For CuCl (wurtzite), the transverse strain is to be brought to −0.8 %, within 0.1 %, by choosing the strain along [1-100] under uniaxial stress. Calculations with GFN1-xTB in tblite at different settings settle the question. Here the available settings are -2, -1, +1 and +2 %, and results exist for no others.

Starting at −1 %, the result is 0.4 %.
We know that a crystal that is stretched in one direction usually shrinks across it. With the value so far too high, this tells us to continue with +1 %, and that run yields −0.4 %.
A linear estimate based on the last two runs gives about +2.0 %. The nearest possible setting, +2 %, yields −0.8 %.
This is within the tolerance, so the search ends here after three runs.